# The band gap of CdF2 (fluorite) as a function of thickness of a film with (111) faces

For CdF2 (fluorite), the thickness of a film with (111) faces is sought at which the band gap equals 5.011 eV to within 0.005 eV. The calculations employ HSE06@PBE and were run in GPAW. All calculations start from structures that had previously been relaxed with PBE. Only the settings 9.5, 12.7, 15.9 and 19 Å are open to calculation in the present work.

The initial run was made at 12.7 Å and produced 5.046 eV. As the value is too high and the direction of the dependence is not yet known, a second run followed at 9.5 Å, with the result 5.092 eV.

The last step went in the wrong direction, so the next run was made on the other side, at 19 Å. It gave 4.987 eV. The target lies between the results at 12.7 Å and 19 Å, so the next run was made at 15.9 Å, which lies between them. It gave 5.011 eV. This lies within the tolerance of the target, and the search is concluded after four runs.